**The biaxial strain in the (001) plane at which Ba4Zr3HfO12 (Im-3m) reaches a target strain normal to the plane**

To find where the strain normal to the plane of Ba4Zr3HfO12 (Im-3m) equals 0.57 % within 0.10 %, we vary the biaxial strain in the (001) plane and calculate each setting with PET-OMAD-S in UPET 0.3.1. We compute this quantity only at -2, -1, +1 and +2 %.

A first calculation at −2 % gives 1.07 %.
Because a crystal that is stretched in a plane usually gets thinner across it and the present value is too high, we choose +1 % as the next setting. It gives −0.49 %.
A linear estimate from the last two runs puts the target near −1.0 %, so we run at −1 %, the closest available setting, and obtain 0.52 %.
The result meets the tolerance, and no further runs are needed.